At what biaxial strain in the (100) plane does the density of CoNiCu (Imm2) reach 8.730 g/cm³, within 0.030 g/cm³? Calculations with EAM in LAMMPS answer this question. Calculations can be run only at the settings -1.5, 0, +1.5 and +3 %.

We begin at -1.5 %. The result is 9.071 g/cm³. The value so far is too high. It is known that stretching a crystal usually lowers its density. The next setting is therefore +1.5 %, on the side this points to. It gives 8.729 g/cm³. This meets the target of 8.730 g/cm³ within the tolerance. The search stops after two runs.